**Setting the work function of Au (hcp) by thickness of a film with (10-10) faces**

Objective: find the thickness of a film with (10-10) faces at which the work function of Au (hcp) reaches 5.595 eV, within 0.020 eV. Method: r2SCAN calculations in VASP 6.6.1. Structural relaxation was done separately, with PBE, prior to these calculations. The accessible settings are limited to 5, 10.1, 15.1 and 20.2 Å.

The search starts at 20.2 Å, which gives 5.231 eV.

First run at an extreme setting: value too low. Remaining settings are all on one side. Next run: 10.1 Å, result 5.268 eV.

The last step went in the right direction but not far enough. The next run is at 5 Å, further on. It gives 5.587 eV.

This is within tolerance of the target, and the search ends.